Here the question is which of 11 crystals of space group Pm reaches a volume per atom of 33.936 Å³, within 0.800 Å³. We answer it by calculating one candidate after another with PBE in VASP 6.6.1.

The following table gives the known mean atomic mass of all candidates.

```
candidate	mean atomic mass (u)
Mg3CdCo2Te6	89.07
Ti3MoSi4	43.99
ScGa3In2N6	47.32
NbBiTe5	134.27
Si3Pb3Sb8	120.00
AlGa3In4PN7	51.53
V3Sb3N8	45.01
Pt3WSi4	110.18
ScAlGaInN4	39.06
Zn8Te3Se3S2	75.43
Mn3Mo3B4	49.59
```

Earlier results for crystals of space group Pm show that those with a higher mean atomic mass mostly have a larger volume per atom, and this guides the choice of the next candidate.

We begin with Mg3CdCo2Te6 and obtain 31.812 Å³. Too low, so we pick a crystal with a higher mean atomic mass. The choice is Pt3WSi4, at 110.18 u, which gives 15.292 Å³. Against expectation, Pt3WSi4 lands further from the target. The mean atomic mass alone does not govern the result, so we keep searching. Since the value is too low, the search moves to NbBiTe5, whose mean atomic mass is higher at 134.27 u. Its result is 53.584 Å³. A linear estimate calls for a mean atomic mass of about 121.91 u. The nearest candidate still untried is Si3Pb3Sb8, at 120.00 u, and its result is 33.467 Å³. With this result, the search has found the crystal it looks for.